The question is which thickness of a film with (100) faces brings the band gap of Cs2Se3 (Cmc2_1) to 0.904 eV, within 0.010 eV. Each run uses PW91 in VASP. All crystal structures had first been relaxed with PBE. The search is limited to runs at 4.1, 8.1, 12.2 and 16.2 Å.

The first run, at 8.1 Å, gives 1.106 eV. That is too high, and one run does not show which way to go. A second run at 12.2 Å gives 0.902 eV. The result lies within tolerance, and the search is complete after two runs.